Finding the pressure that gives MoN2 (P6_3/mmc) a target change in volume per atom

For MoN2 (P6_3/mmc), we search for the pressure that gives a change in volume per atom of -1.4 % within 0.2 %, using PET-OMat-S+D3(BJ) in UPET. A run is possible at 5, 10, 15 and 20 GPa, and at no setting in between or beyond.

A first run at 15 GPa returns -3.9 %. The value lies below the target. A single run cannot tell the direction, so we try 10 GPa next and obtain -2.7 %. From a linear estimate through the last two points, the target lies near 4.6 GPa. We take 5 GPa, the nearest setting, and get -1.4 %. The result is close enough to the target, and no further run is needed.